Mean nearest-neighbour distance of HfMoN2 (P-6m2) as a function of biaxial strain in the (11-20) plane

This search looks for the biaxial strain in the (11-20) plane at which the mean nearest-neighbour distance of HfMoN2 (P-6m2) comes to 2.216 Å, to within 0.002 Å. PBE calculations, run in VASP. The available settings are -1.2, 0, +1.2 and +2.4 %, and no others can be run.

The starting run, at 0 %, yields 2.234 Å. As stretching a crystal usually moves its atoms apart, a value that is too high calls for a step toward -1.2 %. That run gives 2.217 Å. This is within tolerance of the target, so the search ends.